The question is at which biaxial strain in the (0001) plane the volume per atom of MgSiN2 (R3m) reaches 11.3 Å³, within 0.1 Å³. Calculations with rSCAN in VASP answer it. Runs are available only at -3, -1.5, 0, +1.5 and +3 %.

The search starts at 0 %. The result is 10.7 Å³. The last result was too low. The next setting was chosen on the side indicated by a known effect. That effect is that stretching a crystal usually gives it more volume. With +1.5 %, the value is 11.0 Å³. A linear estimate from the last two runs puts the target near +3.0 %. The closest setting is +3 %, which gives 11.3 Å³. No further runs are needed. The tolerance is met.